## How to screen cadmium-doped crystals that contain sulfur for a target change in volume per atom

This search goes through 11 cadmium-doped crystals that contain sulfur to find one with a change in volume per atom of 1.13 %, within 0.20 %. The change in volume per atom is calculated with r2SCAN+rVV10 in the unnamed code, one candidate at a time.

Before we start, let's look at the distance to the site's neighbours of each candidate, as found in earlier calculations.

```
candidate   crystal structure                      defect  mean distance to neighbours (Å)
Ga2In2Se3S               P3m1  Cd-doped, cell of 32 atoms                            2.648
CuInS2                  P-4m2  Cd-doped, cell of 32 atoms                            2.514
Cu2ZnSnS4               I-42m  Cd-doped, cell of 40 atoms                            2.511
ZrS2                CdI2 type  Cd-doped, cell of 27 atoms                            2.683
Cu2AgPS4                I-42m  Cd-doped, cell of 32 atoms                            2.516
Mg2ZnSe2S              Cmc2_1  Cd-doped, cell of 48 atoms                            2.570
GeSb4Te6S               P-3m1  Cd-doped, cell of 48 atoms                            3.038
SnS2                CdI2 type  Cd-doped, cell of 27 atoms                            2.639
AgGaS2                  I-42d  Cd-doped, cell of 32 atoms                            2.495
ZnCu2GeS4               I-42m  Cd-doped, cell of 40 atoms                            2.515
Ga2S3                      Cc  Cd-doped, cell of 30 atoms                            2.499
```

Among cadmium-doped crystals that contain sulfur, those with a larger distance to the site's neighbours have mostly shown a smaller change in volume per atom in earlier results. That rule guides the choice here.

The first candidate is Cd-doped Ga2S3, and its change in volume per atom comes out as 1.48 %. The value lies above the target. A crystal with a larger distance to the site's neighbours is therefore next: Cd-doped Cu2AgPS4, whose distance to the site's neighbours is 2.516 Å. It gives 3.29 %. The result for Cd-doped Cu2AgPS4 moved away from the target, against the rule of thumb. So distance to the site's neighbours is not all that counts, and the search continues. Because the result is too high, we choose Cd-doped ZrS2, whose distance to the site's neighbours of 2.683 Å is larger. Its result is −2.73 %. A straight line through the last two results puts the target at a distance to the site's neighbours of about 2.576 Å. Among the crystals left, Cd-doped Mg2ZnSe2S comes nearest (2.570 Å), and it gives 1.03 %. That value is close enough to the target of 1.13 %, and this crystal is the one the search was after. It took four runs.